We search 9 crystals with the rock-salt structure for a density of 2.006 g/cm³, with a tolerance of 0.200 g/cm³. Candidates are calculated one by one using RPBE+D4 in the unnamed plane-wave code. Each candidate's mean atomic mass is already available. The table lists it.

| candidate | mean atomic mass (u) |
|---|---|
| LiCl | 21.20 |
| PbSe | 143.09 |
| BaS | 84.70 |
| SnSe | 98.84 |
| NaCl | 29.22 |
| CoO | 37.47 |
| FeO | 35.92 |
| GeSe | 75.80 |
| PbTe | 167.40 |

Among crystals with the rock-salt structure, a higher mean atomic mass has mostly gone with a higher density in earlier results. The search uses this to choose candidates.

1. The first candidate is GeSe. Its density comes out as 5.901 g/cm³.
2. We need a lower value and therefore a lower mean atomic mass. The next candidate, NaCl (29.22 u), yields 2.074 g/cm³.

The result matches the target of 2.006 g/cm³, so this is the crystal sought. The search ends after two runs.